### Selection by density of states near the Fermi level within a set of crystals that contain lanthanum

To determine which of 14 crystals that contain lanthanum has a density of states near the Fermi level of 0.578 states/eV per atom (tolerance 0.030 states/eV per atom), successive PBE calculations were performed in Quantum ESPRESSO, one candidate at a time. The geometries were taken from earlier relaxations performed with PBEsol. The mean atomic mass of every candidate is known in advance and is given in the following table.

\begin{tabular}{lr}
\hline
candidate & mean atomic mass (u) \\
\hline
La2CoSiO6 (P4/mmm) & 46 \\
KLaHfBiO6 (F-43m) & 66 \\
LaCoO3 (Imma) & 49 \\
La4Se3 (R-3m) & 113 \\
LaGa2 (P6/mmm) & 93 \\
La2NiCuSb4 (P-4m2) & 111 \\
LaScIr4 (F-43m) & 159 \\
La2MnSiO6 (P4/mmm) & 46 \\
Ba2LaIrO6 (R-3) & 70 \\
La2MgBiO6 (R-3) & 61 \\
LaNiO3 (R-3c) & 49 \\
La3In (P6\_3/mmc) & 133 \\
LaAu (Cmcm) & 168 \\
LaIn5Ir (P4/mmm) & 129 \\
\hline
\end{tabular}

The selection relied on a trend seen in earlier results for crystals that contain lanthanum, in which a higher mean atomic mass usually accompanies a higher density of states near the Fermi level.

1. Ba2LaIrO6 was calculated first, with a density of states near the Fermi level of 0.353 states/eV per atom.
2. To raise the value, a candidate with a higher mean atomic mass was selected. LaGa2, with 93 u, gave 0.554 states/eV per atom.

As the value lies within the tolerance, this is the crystal sought, found after two runs.